### Which of the crystals that contain antimony has the wanted longitudinal speed of sound?

Here the question is which of 13 crystals that contain antimony has a longitudinal speed of sound of 3.45 km/s, within 0.10 km/s. To answer it, I calculate the longitudinal speed of sound with PBEsol in VASP, one crystal at a time.

I do not need to calculate the mean atomic mass. It is known for all candidates and listed here.

```
candidate    structure  mean atomic mass (u)
Al2In2Sb3As       Pmm2                  90.5
Al2SbP            Pmm2                  51.7
CsZn4Sb2As      P4/mmm                  89.1
KZnSb         P6_3/mmc                  75.4
CaZnSbF         P4/nmm                  61.6
AlGa2InSb4         R3m                  96.0
RbMnSb          P4/nmm                  87.4
AlGa3SbAs3         R3m                  72.8
CaAuSb        P6_3/mmc                 119.6
In4SbAs2P        P-42m                  95.2
Sr2InSbO6       P4/mmm                  50.8
Al2GaSb2P         Imm2                  66.4
Mg4AgPd3Sb4      P-43m                  84.3
```

Among crystals that contain antimony, a higher mean atomic mass mostly goes with a lower longitudinal speed of sound, as earlier results show. This tells me which candidate to try. For KZnSb, the first crystal I calculate, the result is 3.64 km/s. That is too high, so I turn to a crystal with a higher mean atomic mass: Mg4AgPd3Sb4, whose mean atomic mass is 84.3 u. It gives 4.33 km/s. The rule of thumb fails for Mg4AgPd3Sb4: its result lies further from the target. So the mean atomic mass is only part of the picture, and I keep searching. To bring the value down, I go to a crystal with a higher mean atomic mass: AlGa2InSb4 (96.0 u). It gives 4.00 km/s. A linear estimate based on the last two results points to a mean atomic mass of about 115.5 u. With 119.6 u, CaAuSb is the closest candidate left. It gives 3.48 km/s. This candidate is the one I wanted, found after four runs.